We ask which of 15 crystals that contain manganese has a mean nearest-neighbour distance of 2.013 Å, within 0.020 Å. The mean nearest-neighbour distance is calculated with r2SCAN in GPAW, one candidate at a time.

For every candidate, the mean atomic mass is known in advance and is given in the following table.

```
candidate           mean atomic mass (u)
MnFe3 (P-6m2)                      55.62
Mn2AlCo (F-43m)                    48.95
KMnAs (P4/nmm)                     56.32
MnCdSe2 (Cm)                       81.32
MnFe (WC type)                     55.39
MnInCu2 (Heusler)                  74.21
MnFeNi (P3m1)                      56.49
Mn3CrGa2 (Amm2)                    59.38
Mn2Ga (I4/mmm)                     59.87
NbMn (R-3m)                        73.92
MnGa2O4 (spinel)                   36.91
MnInCo2 (Heusler)                  71.91
MnCo (WC type)                     56.94
MnPt3 (Cu3Au type)                160.04
MnSi2 (I4/mmm)                     37.04
```

Earlier results give a useful pointer here: among crystals that contain manganese, those with a higher mean atomic mass tend, in most cases, to have a larger mean nearest-neighbour distance as well.

1. The search starts with MnInCo2, whose mean nearest-neighbour distance is found to be 2.598 Å.
2. Since the value is too high, we move to a crystal with a lower mean atomic mass, namely MnGa2O4 at 36.91 u. Its result is 2.014 Å.

Since this result falls within the tolerance, this is the crystal that was sought, found after two runs.